**Share of V replaced by W required for a given volume per atom of VIr (Cmmm)**

Calculations with PET-OMat-S in UPET were used to establish at which share of V replaced by W the volume per atom of VIr (Cmmm) comes to 14.12 Å³, with a tolerance of 0.09 Å³. No settings other than 0, 25, 50, 75 and 100 % are accessible in the calculations.

The search was started at 100 %, where a value of 15.38 Å³ was obtained. A value that was too high was obtained with the first run, which used an extreme setting. Settings on one side only are left to be tried. 50 % was run next and yielded 14.65 Å³. A straight line through the last two runs reaches the target at about 14 %. The nearest available setting, 25 %, gave 14.27 Å³. The step was too small. A run further along, at 0 %, resulted in 13.84 Å³. No setting meets the target. The target of 14.12 Å³ lies between the results for the neighbouring settings 0 % and 25 %, but neither is within the tolerance. The closest result, 14.27 Å³, was obtained with 25 %. Linear interpolation between the two results reaches the target at about 16 %.